**The band gap of crystals of three elements and the search for a wanted value**

This section searches 11 crystals of three elements for one with a band gap of 2.1 eV, to within 0.2 eV. Candidates are calculated one at a time with GLLB-SC in GPAW. Before these calculations, the structures were relaxed with a different method, LDA.

The following table gives the mean atomic mass of each candidate, which is known beforehand.

| candidate | structure | mean atomic mass (u) |
|---|---|---|
| Ge2SiN4 | P2_1/m | 32.77 |
| Ba2PCl | R-3m | 85.27 |
| Pb2TeSe | R-3m | 155.24 |
| ZrWO5 | I4mm | 50.72 |
| NaNbO3 | cubic perovskite | 32.78 |
| ZrHfS4 | Pmmn | 66.33 |
| SrZrN2 | R-3m | 51.71 |
| SrAs2O6 | P-31m | 37.05 |
| Ga3AsP2 | P3m1 | 57.67 |
| Zn3TeS2 | P3m1 | 64.64 |
| CdZnS2 | P-4m2 | 60.48 |

Earlier results suggest a useful rule for crystals of three elements: where the mean atomic mass is higher, the band gap is mostly smaller. The search followed this rule in choosing candidates.

Starting with SrAs2O6, the calculated band gap is 6.4 eV.

With the result too high, Pb2TeSe is chosen next for its higher mean atomic mass of 155.24 u. It gives 0.9 eV.

Since the result lies below the target, the next candidate should have a lower mean atomic mass. This is ZrHfS4, with 66.33 u, and its calculation gives 1.7 eV.

This is too low, so a crystal with a lower mean atomic mass is tried next: Ga3AsP2, whose mean atomic mass is 57.67 u. It gives 2.2 eV.

This value meets the target within the tolerance, so this crystal is the one being looked for.